Setting the volume per atom of TiCoCu2 (Pmmm) through the choice of strain along [100] under uniaxial stress

We look for the strain along [100] under uniaxial stress that brings the volume per atom of TiCoCu2 (Pmmm) to 12.472 Å³, to within 0.005 Å³, with PBE calculations run in VASP. Calculations are limited to the settings -0.75, 0, +0.75 and +1.5 %.

We start at 0 % and obtain 12.509 Å³. The value so far is too high. Since stretching a crystal usually gives it more volume, the next setting is -0.75 %, which gives 12.473 Å³. The target is met at -0.75 %, with 12.473 Å³, after two runs in total.